To find out which pressure brought the lattice parameter c of TaNbCo5Ru (Pmm2) to 7.254 Å (within 0.003 Å), I did a series of calculations in VASP with r2SCAN. The set of settings open to calculation was 0, 2.5, 5 and 7.5 GPa, and nothing else.

I started at 0 GPa, which gave 7.314 Å. Since pressure usually shortens the lattice parameters and the current value was too high, the next run went to 5 GPa. That run gave 7.272 Å. The last two runs, joined by a straight line, pointed to about 7.1 GPa. The closest setting I could use was 7.5 GPa, and it gave 7.253 Å. This was within tolerance. The run at 7.5 GPa gave 7.253 Å, close enough to 7.254 Å, and the search took three runs.